**Volume per atom of ScAuSn (half-Heusler) as a function of share of Sc replaced by Lu**

Goal: find the share of Sc replaced by Lu at which ScAuSn (half-Heusler) has a volume per atom of 24.2 Å³, within 0.1 Å³. We use PBE calculations in the unnamed code. The data set covers 0, 25, 50, 75 and 100 % and no other settings.

At 50 %, the first run gives 23.8 Å³. This is too low. One run does not show which way to go, so a second run is made at 75 %. It gives 24.2 Å³. This is within the tolerance. The search ends here.